The search covers 14 crystals of space group F-43m. Its aim is a band gap of 3.482 eV, within 0.300 eV. Each step is one calculation with HSE06 in VASP 6.6.1.

Earlier calculations provide the mean nearest-neighbour distance for all candidates. The table gives them.

```
candidate  mean nearest-neighbour distance (Å)
Mn2AlCo                                  2.580
Ag4WMoO8                                 1.985
SiSn6O8                                  1.937
MgZrTlIr                                 2.866
LiYbRhSb                                 2.843
TiSiO4                                   1.646
MgZrAlIr                                 2.773
Li6PIO5                                  1.870
Li6PBrO5                                 1.855
Li6PClO5                                 1.846
MgZrInIr                                 2.849
HfSiO4                                   1.669
Li2AlPd                                  2.628
SiGe6O8                                  1.819
```

This search draws on earlier results for crystals of space group F-43m. In those, the band gap was mostly smaller when the mean nearest-neighbour distance was larger. The next candidate is chosen accordingly.

1. For HfSiO4, the first candidate, the band gap is 6.355 eV.
2. The value is too high. The search moves to a larger mean nearest-neighbour distance. For Ag4WMoO8, with 1.985 Å, the result is 3.495 eV.

This crystal meets the target of 3.482 eV. The search ends here.